Screening of crystals of space group R-3m for a chosen density

The aim is a density of 3.17 g/cm³ (within 0.40 g/cm³) among 9 crystals of space group R-3m. PBE calculations in the unnamed plane-wave code treat one candidate at a time. The mean atomic mass of each candidate is already known and listed below.

| candidate | mean atomic mass (u) |
|---|---|
| Na2IF | 48 |
| Se3S2 | 60 |
| GaBi2Sb3S | 126 |
| Al2Cl2F | 29 |
| OsI | 159 |
| CoAu | 128 |
| WSe | 131 |
| CsOs | 162 |
| AgSi | 68 |

Within crystals of space group R-3m, previous results link a higher mean atomic mass mostly to a higher density. The next candidate is chosen with this in mind.

First in line is WSe, with a density of 13.37 g/cm³. Since the value is too high, Al2Cl2F is tried next, having a lower mean atomic mass of 29 u. It yields 2.46 g/cm³. Linear estimation from the latest pair suggests a mean atomic mass near 36 u, so Na2IF (48 u) is next, yielding 3.43 g/cm³. The result matches the target of 3.17 g/cm³, so this crystal is the one sought.